For CoPt3Si3Ge (Pm), which biaxial strain in the (010) plane brings the volume per atom to 14.53 Å³, give or take 0.01 Å³? We find out by running MACE-MPA-0 in MACE. Calculations can be done at -2.4, -1.6, -0.8 and 0 % and at no other settings.

Our first calculation is at 0 %, and it gives 14.79 Å³. So far the result is too high. We know that stretching a crystal usually gives it more volume. That points us to -1.6 %, and this run gives 14.62 Å³. A linear estimate from the last two points puts the target near -2.45 %, so we run at -2.4 %, the closest setting, and get 14.53 Å³. That meets the target, so we stop after three runs.